This section describes a search among 12 crystals that contain chlorine for a volume per atom of 23.62 Å³, within a tolerance of 0.50 Å³. Each candidate was calculated in turn with MACE-MPA-0 as implemented in MACE. The table below lists the mean atomic mass of each candidate, which is already known.

| candidate | structure | mean atomic mass (u) |
|---|---|---|
| K2Na2Cl2O | I4/mmm | 30.2 |
| RbCdCl3 | cubic perovskite | 60.8 |
| Cs2CoNiCl6 | P-3m1 | 59.6 |
| RbKCd2Cl6 | P4/mmm | 56.2 |
| NaLi5MnCl8 | Immm | 26.4 |
| Hg2AsCl | R3m | 127.9 |
| MgCl2 | rutile | 31.7 |
| KPbCl3 | cubic perovskite | 70.5 |
| RbK3Cd4Cl12 | Im-3m | 53.9 |
| La3YCl12 | P-6 | 58.2 |
| YBi2ClO4 | P4/mmm | 75.8 |
| RbClO3 | R3m | 33.8 |

The choice is guided by earlier results for crystals that contain chlorine: those with a higher mean atomic mass mostly also have a larger volume per atom.

1. A first calculation for RbK3Cd4Cl12 gives 29.34 Å³.
2. Since the result is too high, we moved to a lower mean atomic mass and calculated NaLi5MnCl8 (26.4 u), obtaining 19.68 Å³.
3. A straight line through the last two results puts the target at a mean atomic mass of about 37.6 u. Of the candidates left, RbClO3 comes nearest (33.8 u), and it gives 19.92 Å³.

We ended the search at this point. Both the values obtained so far and the rule used to pick candidates indicate that the wanted crystal should have a mean atomic mass between 33.8 u and 53.9 u. No candidate left untried lies in this window. The nearest value came from RbClO3 (19.92 Å³).